Calculations with VASP at the HSE06+D3 level were carried out candidate by candidate to find which of 10 crystals of space group P3m1 has a density of 5.11 g/cm³ within 0.10 g/cm³.

The previously known mean atomic masses of the candidates are collected in the following table.

| candidate | mean atomic mass (u) |
|---|---|
| Al2TeSe | 65 |
| Hf2Sn2SeS7 | 75 |
| ZrWMoO8 | 45 |
| Ga8Se5S3 | 66 |
| AlSiPS | 30 |
| Zr2Sn2SeS7 | 60 |
| Hf2TiSe5S | 92 |
| In2TeSe | 109 |
| W2TeSe2S | 114 |
| AlSnPS | 52 |

Since earlier results for crystals of space group P3m1 show that a higher mean atomic mass mostly goes with a higher density, the candidates are chosen with this in mind. The first candidate is Al2TeSe, with a calculated density of 3.81 g/cm³. As the result is too low, Hf2TiSe5S was taken next because of its higher mean atomic mass, 92 u, and it gives 6.38 g/cm³. A linear estimate from the last two results places the target near a mean atomic mass of 79 u. The closest remaining candidate is Hf2Sn2SeS7, with 75 u. It gives 5.29 g/cm³. On a linear estimate from the two most recent results, the target corresponds to a mean atomic mass near 72 u. The closest remaining candidate is Ga8Se5S3, at 66 u. Its result is 4.54 g/cm³. The search therefore concludes without finding a suitable crystal. According to the guiding rule and the values obtained so far, the mean atomic mass of the wanted crystal should lie between 66 u and 75 u, but every untried candidate lies outside this window. The nearest value, 5.29 g/cm³, was found for Hf2Sn2SeS7.